Using GPAW with PBEsol, we determine the strain along [010] under uniaxial stress at which the density of NiPtGe2 (Pmc2_1) comes to 11.36 g/cm³, allowing a tolerance of 0.01 g/cm³. Runs are limited to -2.4, -1.2, 0, +1.2 and +2.4 %, and no intermediate settings are available.

The first run, at 0 %, gives 11.31 g/cm³. Physically, stretching a crystal usually lowers its density. As the value so far is too low, the next run was made with −2.4 %, which yields 11.40 g/cm³. A straight line through the last two runs reaches the target at about −1.3 %. The nearest available setting is −1.2 %, which gives 11.36 g/cm³. With this, the target of 11.36 g/cm³ is met within the tolerance, and the search stops here.